For MgI2 (CdI2 type), we search for the pressure that brings the band gap to 2.69 eV, allowing a deviation of 0.04 eV. All runs use PBEsol in the unnamed plane-wave code. Only the following settings are available for runs: -1, 0, 0.3, 0.7, 1.5, 3, 5, 7.5 and 10 GPa.

We begin at 0 GPa and obtain 3.34 eV.

Too high, but a single point says nothing about the slope. We therefore run at 1.5 GPa, which gives 3.25 eV.

If the value changes linearly, the target lies at about 10.83 GPa. So we take 10 GPa, the nearest setting, and find 2.71 eV.

The value falls within the tolerance, so no further runs are needed. In all, the search took three runs.

It helps to see all the runs together. The table gives them in the order in which they were done.

| pressure (GPa) | band gap (eV) |
|---|---|
| 0 | 3.34 |
| 1.5 | 3.25 |
| 10 | 2.71 |